# Screening crystals of space group P4/nmm for a target minimum direct gap

Among 8 crystals of space group P4/nmm, one with a minimum direct gap of 1.63 eV (tolerance 0.06 eV) is sought. The minimum direct gap is calculated candidate by candidate using GAM in VASP 6.6.1.

The mean nearest-neighbour distance of each candidate, known from earlier calculations, is listed below.

```
candidate    mean nearest-neighbour distance (Å)
Na2InH4IO4                                1.4598
SrHF                                      2.5498
MgHF                                      2.1283
Na2InH4ClO4                               1.4177
Na2InH4O4F                                1.3653
CaHF                                      2.3842
WO3                                       1.8089
Na2InH4BrO4                               1.4359
```

Candidates are picked using a trend seen in earlier results for crystals of space group P4/nmm, where a larger mean nearest-neighbour distance mostly goes with a smaller minimum direct gap.

1. Na2InH4O4F is tried first and gives 3.13 eV.
2. This is too high, so a crystal with a larger mean nearest-neighbour distance is tried next: MgHF, whose mean nearest-neighbour distance is 2.1283 Å. It gives 1.64 eV.

That matches the target of 1.63 eV, and the search stops after two runs.